The question was which of 11 crystals of three elements would give a Young's modulus of 362 GPa, with a tolerance of 10 GPa. Candidates were calculated one after the other with HISS in the unnamed code. For each candidate, the mean nearest-neighbour distance was available from previous calculations. These values are listed here.

| candidate | mean nearest-neighbour distance (Å) |
|---|---|
| TiAlAg2 (P4/mmm) | 2.7995 |
| In3BN4 (P-43m) | 1.8257 |
| ZnCd3Te4 (P3m1) | 2.7583 |
| TaV3C4 (Pm-3m) | 2.0996 |
| BaMgGa3 (I-4m2) | 2.8375 |
| CaGeO3 (cubic perovskite) | 2.0088 |
| Mg2Sc6O (Fm-3m) | 2.4446 |
| Al2CuIr (Heusler) | 2.5818 |
| BaMgSi3 (I-4m2) | 2.8045 |
| Y3AlO (Pm-3m) | 2.5515 |
| Mg2Sc6N (Fm-3m) | 2.4326 |

Earlier results for crystals of three elements showed that those with a larger mean nearest-neighbour distance mostly had a lower Young's modulus, and this guided the choice of candidates.

1. The calculation for the first candidate, Mg2Sc6N, gave 119 GPa.
2. The value fell short of the target, so the search turned to a crystal with a smaller mean nearest-neighbour distance, CaGeO3 at 2.0088 Å. The result was 356 GPa.

That result matched 362 GPa within the tolerance, so the search stopped after two runs.